# Finding the pressure that gives Ta2O5 (I4/mmm) a chosen minimum direct gap

For Ta2O5 (I4/mmm), the task is to find the pressure at which the minimum direct gap equals 1.648 eV to within 0.005 eV. The runs below are PBEsol calculations done in GPAW 26.7.0. Calculations are available at 0, 2, 4 and 6 GPa and at no other settings.

At 0 GPa, the first run gives a value of 1.575 eV. The first run used a setting at one end of the range, and its value came out too low. Only settings on one side remain, so the next run uses 2 GPa. It gives 1.610 eV.

If we draw a straight line through the last two results, it meets the target at roughly 4.2 GPa. We use the closest setting, 4 GPa, and obtain 1.646 eV. Since this is close enough to 1.648 eV, the search is complete.